Take Zn4TeSe2S (Pmm2). Which pressure gives it a lattice parameter c of 5.46 Å, to within 0.01 Å? We'll find out by running LDA in GPAW. The choices are 0, 1, 2 and 4 GPa. Those are the only settings we can run.

Start with 0 GPa. It comes out at 5.56 Å. The last value was too high. We know pressure usually shortens the lattice parameters. That tells us the side to search. 2 GPa is next, and it gives 5.51 Å.

Draw a straight line through the last two runs. It hits the target at about 4.0 GPa. The nearest setting we can use is 4 GPa. There we get 5.46 Å. Close enough to 5.46 Å. We can stop.